**Screening films that contain germanium for a target ionisation energy**

The task is to find which of 10 films that contain germanium has an ionisation energy of 6.353 eV, within 0.030 eV. The ionisation energy is calculated for one candidate at a time with rev-vdW-DF2 in CP2K. These calculations start from structures relaxed with another method, PBEsol.

Values of the band gap, known from earlier calculations, are available for every candidate:

```
candidate           crystal structure              film  band gap (eV)
GeSnSb2Te3Se2(010)                 Cm             5.9 Å           0.76
SiGe3Sn2(11-20)                  P3m1   8.4 Å, H-capped           0.97
Cu2GeTe3(100)                    Imm2             4.3 Å           0.47
GeSn(10-10)                     P-3m1   3.7 Å, H-capped           0.42
GeSnTe2(010)                       Cm             6.5 Å           0.29
Ge5C3(010)                         Cm             5.0 Å           0.66
GeS2(110)                       I-42d             7.9 Å           1.88
SiGe(100)                        Iba2   6.8 Å, H-capped           0.61
SiGe3(10-10)                   P6_3mc  13.7 Å, H-capped           0.62
Ge4SnTe5(010)                      Cm             6.3 Å           0.39
```

In films that contain germanium, the ionisation energy is mostly higher when the band gap is larger, as earlier results show. The search uses this trend to pick candidates.

The search starts with GeSnSb2Te3Se2(010), which gives 4.570 eV. The result is too low, so the next candidate has a larger band gap: GeS2(110), with 1.88 eV. It gives 6.333 eV. The result is close enough to the target, and the search stops at this crystal.